We now ask at which share of S replaced by Te the mean nearest-neighbour distance of GeSnS4 (I-4) reaches 2.3977 Å, to within 0.0200 Å, and we answer this with calculations using PBEsol in VASP 6.6.1. Here the choice is limited: a run can be performed at 0, 25, 50, 75 and 100 %, and at no other setting.

Starting at 25 %, we obtain 2.3224 Å.

Since the result is too low and one point does not reveal the direction, we try 75 % next and obtain 2.4712 Å.

By a linear estimate from the last two runs, the target should lie at about 50 %. The run at 50 %, the nearest setting available, gives 2.3902 Å.

This meets the target of 2.3977 Å within the tolerance, which brings the search to an end.

All of the runs described above appear in the table below, which keeps them in the order in which they were made.

| share replaced (%) | mean nearest-neighbour distance (Å) |
|---|---|
| 25 | 2.3224 |
| 75 | 2.4712 |
| 50 | 2.3902 |